Finding the share of As replaced by P that gives GaAs (zinc blende) a chosen volume per atom

At which share of As replaced by P does the volume per atom of GaAs (zinc blende) reach 21.53 Å³, within 0.10 Å³? This section answers the question with PBE calculations in VASP. Calculations are available at 0, 25, 50, 75 and 100 % and at no other settings.

At 100 %, the first run gives a value of 20.84 Å³. The first run used a setting at one end of the range, and its value came out too low. Only settings on one side remain, so the next run uses 75 %. It gives 21.52 Å³. This meets the tolerance, and the search finishes.